The aim is to find which of 14 crystals that contain gallium has an effective electron mass of 0.228 mₑ, within 0.020 mₑ. The effective electron mass is calculated with LDA in CP2K, one candidate at a time. For each candidate, the band gap has been computed before. The following table lists these values.

| candidate | structure | band gap (eV) |
|---|---|---|
| Al2GaAsP2 | P3m1 | 1.32 |
| AlGaB2N4 | P-42m | 3.37 |
| AlGa2In3Se3S3 | Cm | 0.63 |
| Al2GaIn2Sb5 | Imm2 | 0.43 |
| GaInN2 | I-42d | 0.52 |
| AlGa2Cu3O6 | C2/m | 1.30 |
| GaAg2BSe2S2 | C2 | 1.10 |
| AlGa2SbAs2 | Imm2 | 0.48 |
| Al2Ga2Sb3As | R3m | 0.38 |
| Ga8Se7S | P3m1 | 0.74 |
| YGaN2 | Pmc2_1 | 1.26 |
| Al5GaAs6 | P3m1 | 1.34 |
| GaCuS2 | P6_3/mmc | 0.33 |
| Al3Ga4N7 | R3m | 2.61 |

Earlier results for crystals that contain gallium show that those with a larger band gap mostly have a larger effective electron mass. This trend guides the choice of the next candidate.

Starting with Al2GaAsP2, we obtain 0.329 mₑ. The result lies above the target, so the next choice is AlGa2In3Se3S3, with a smaller band gap of 0.63 eV. This gives 0.128 mₑ. A straight line through the last two results puts the target at a band gap of about 0.97 eV. Of the candidates left, GaAg2BSe2S2 (1.10 eV) comes nearest, and it gave 0.142 mₑ. As the result falls short of the target, we turn to a crystal with a larger band gap, namely AlGa2Cu3O6 (1.30 eV), which yields 0.533 mₑ. Joining the last two results with a straight line points to a band gap of about 1.14 eV. Among those still untried, YGaN2 (1.26 eV) is nearest, and its result is 0.246 mₑ. This crystal is therefore the one that was looked for, and the search ends here.